**Which of the crystals that contain niobium has the wanted density of states near the Fermi level**

There are 10 crystals that contain niobium to choose from. The aim is a density of states near the Fermi level of 0.6 states/eV per atom, within 0.1 states/eV per atom. Candidates are calculated one after the other with r2SCAN in GPAW 26.7.0.

Earlier calculations give the mean nearest-neighbour distance of each candidate. The table lists them.

| candidate | structure | mean nearest-neighbour distance (Å) |
|---|---|---|
| NbW | CsCl type | 2.7982 |
| BaNaNbBiO6 | F-43m | 2.1953 |
| Zr2TaNbSi4 | P2/m | 2.6079 |
| NbW2Mo2 | Cm | 2.7279 |
| NbMo3C2N2 | Pm | 2.1820 |
| NbCoSi | P-62m | 2.4369 |
| Nb5W3 | Cmm2 | 2.7702 |
| TaNb2C3 | Immm | 2.2279 |
| Nb6GaSn | Pm-3 | 2.6342 |
| NbW2Mo | Pm | 2.7567 |

Among crystals that contain niobium, a larger mean nearest-neighbour distance mostly goes with a higher density of states near the Fermi level. Earlier results show this. We use it to choose the next candidate.

We start with NbW2Mo. The calculation gives 0.4 states/eV per atom. The result is too low. The search moves to a larger mean nearest-neighbour distance. The next candidate is NbW, at 2.7982 Å. It yields 0.6 states/eV per atom. This crystal meets the target within the tolerance. No further candidates are needed.